The aim is to find the pressure at which Lu2Ge2O5 (P-3m1) has a mean nearest-neighbour distance of 2.2505 Å, within 0.0010 Å. The runs use PBE in the unnamed plane-wave code. Calculations are available only at 0, 1.5, 3, 4.5 and 6 GPa.

The search starts at 4.5 GPa. This gives 2.2579 Å. So far the value was too high. The search moved to 6 GPa because pressure usually brings the atoms closer together. This run gave 2.2512 Å. This is within the tolerance, and the search ended.